## Which share of Ni replaced by Pt gives YFeNi4 (P-6m2) the wanted formation energy

The question was at which share of Ni replaced by Pt the formation energy of YFeNi4 (P-6m2) reached -0.499 eV/atom, within 0.006 eV/atom. We answered it with PBEsol calculations in GPAW 26.7.0. The answer had to come from runs at 0, 25, 50, 75 and 100 %. Those were the only settings allowed.

We started at 75 %. The result was -0.511 eV/atom. The result fell short. We needed a second point, so we ran at 100 %. The value was -0.513 eV/atom. The step led away from the target. On the other side, at 50 %, we got -0.481 eV/atom. The target of -0.499 eV/atom fell between the results for 50 % and 75 %. These were neighbours among the settings. Neither came within the tolerance. The search found no setting. The nearest result was -0.511 eV/atom, for 75 %. A linear estimate put the target at about 65 %.

The runs were as follows, in order.

| share replaced (%) | formation energy (eV/atom) |
|---|---|
| 75 | -0.511 |
| 100 | -0.513 |
| 50 | -0.481 |